**Picking a crystal by formation energy from crystals that contain indium**

Among 16 crystals that contain indium, I want the one whose formation energy comes to -0.90 eV/atom within 0.09 eV/atom. The formation energy is calculated with PBEsol in GPAW, candidate by candidate. I already have the mean atomic mass for each of them:

```
candidate          mean atomic mass (u)
MgIn2GeO6 (R3)                       42
GaIn2As3 (P3m1)                      87
ScInN2 (Pmm2)                        47
ScTa2InO8 (Cm)                       54
Ga3InSbAs3 (Amm2)                    84
In5Cu6Ag (P3m1)                      89
Al5InAs5P (Cm)                       55
In3Te4 (Fd-3m)                      122
Na5InSe2S2 (P2_1)                    45
InAg7O4 (C2/m)                       78
MgGaInTe4 (I-4)                     103
Hf3InN4 (Pm-3m)                      88
NaInS2 (R-3m)                        50
Ga3InAsP3 (Amm2)                     61
Zr2InTlO6 (Amm2)                     60
In8SiGeO16 (P-1)                     49
```

For crystals that contain indium, earlier results suggest that the formation energy is mostly higher where the mean atomic mass is higher. I pick candidates on that basis. The first crystal I calculate is InAg7O4, with a formation energy of -0.11 eV/atom. Too high, so next a crystal with a lower mean atomic mass: Al5InAs5P, at 55 u. It gives -0.41 eV/atom. Too high. I switch to a lower mean atomic mass, choosing MgIn2GeO6 at 42 u: -1.91 eV/atom. Linear estimate: a mean atomic mass of about 51 u. Among the remaining crystals NaInS2 comes closest at 50 u. It gives -0.93 eV/atom. It matches -0.90 eV/atom within the tolerance, so this is the crystal I wanted.